# Searching among crystals that contain titanium for a target formation energy

The search covers 11 crystals that contain titanium, of which one with a formation energy of -1.0806 eV/atom, to within 0.0900 eV/atom, is required. Each candidate is calculated individually with HSE06 in VASP. The candidates, together with their mean nearest-neighbour distances from earlier calculations, are listed below.

| candidate | mean nearest-neighbour distance (Å) |
|---|---|
| TiIrSb (half-Heusler) | 2.6438 |
| TiGeO4 (I-4m2) | 1.8918 |
| SrCaTi2O6 (I-42m) | 2.0628 |
| La2MgTiO6 (R-3) | 2.0467 |
| TiGeO3 (cubic perovskite) | 2.0795 |
| SrTiO3 (R-3c) | 2.0978 |
| TiSiO4 (I-4) | 1.6460 |
| Ti4Pd3PtGe4 (P-43m) | 2.5556 |
| Mg2TiGeO6 (C2/m) | 1.9372 |
| BaTiSe3 (P4mm) | 2.6464 |
| TiSe2 (Pca2_1) | 2.4901 |

Earlier results for crystals that contain titanium show that those with a larger mean nearest-neighbour distance mostly have a higher formation energy, and this guides the choice of candidates.

TiSiO4 is calculated first and gives -3.0868 eV/atom. This result is too low, so a crystal with a larger mean nearest-neighbour distance is taken next: TiSe2, with a mean nearest-neighbour distance of 2.4901 Å. It gives -1.0350 eV/atom. This crystal is therefore the one sought, and the search ends.